Tuning the lattice parameter c of WO3 (P2_1/c) by share of W replaced by Mo

This search seeks the share of W replaced by Mo for which WO3 (P2_1/c) has a lattice parameter c of 7.726 Å, with a tolerance of 0.005 Å. Each run is a PBEsol calculation performed in SIESTA. Within this study, a crystal can be evaluated at 0, 50, 75 and 100 % only.

A first calculation is made at 100 % and returns 7.749 Å.
The initial calculation was made at an extreme setting and produced a value above the target. This leaves only settings on one side, and the search proceeds to 75 %, for which the result is 7.739 Å.
According to a linear estimate based on the last two runs, the target should be met at about 42 %. At 50 %, the nearest setting that can be used, the result is 7.736 Å.
Although the change was in the right direction, the target was not reached. Continuing to 0 % yields 7.712 Å.
Although 7.726 Å lies between the results for 0 % and 50 %, which are adjacent among the available settings, neither result falls within the tolerance. Of the two, 50 % comes closest, with 7.736 Å. Interpolating linearly gives an estimate of about 29 %.